At which pressure does the change in volume per atom of MnSnO3 (R-3) reach -2.3 %, within 0.3 %? Calculations with SevenNet-0 in SevenNet are used to answer this question. Calculations are available only at the following settings: 3, 6, 9 and 12 GPa.

The search begins at 6 GPa, where the result is -4.2 %. The value falls short of the target. Since one point alone gives no direction, a further run follows at 3 GPa, yielding -2.2 %. This meets the target within the tolerance, and two runs were needed in all.